Exercise: at which pressure does the volume per atom of CoNi2Ru2Si10 (R3m) reach 13.436 Å³, within 0.040 Å³? We answer this with calculations using MACE-MPA-0 in MACE. The runs can be done at 0, 4, 8 and 12 GPa. No other settings are possible.

The first setting is 0 GPa. The value there is 14.030 Å³.

We have a value that is too high. It is known that pressure lowers the volume per atom. This points to 8 GPa as the next setting. That run gives 13.425 Å³.

This value is close enough to the target of 13.436 Å³. The search stops here.

For exactly 13.436 Å³, interpolation between the runs gives about 7.85 GPa.